Calculations with r2SCAN in VASP were used to determine the strain along [001] under uniaxial stress at which CdTe (zinc blende) attains a volume per atom of 35.23 Å³, within 0.02 Å³. Only the settings -3, -1.5, 0, +1.5 and +3 % are accessible in the present set of runs.

A first calculation at 0 % results in 35.33 Å³. At this stage the result was too high. It is known that stretching a crystal usually gives it more volume, so −3 % was chosen next, giving 35.12 Å³. From a straight line through the two most recent points, the target lies at roughly −1.4 %. At −1.5 %, the closest setting available, we obtain 35.23 Å³. Since this result is within the tolerance, no further runs were needed. In total, the search took three runs.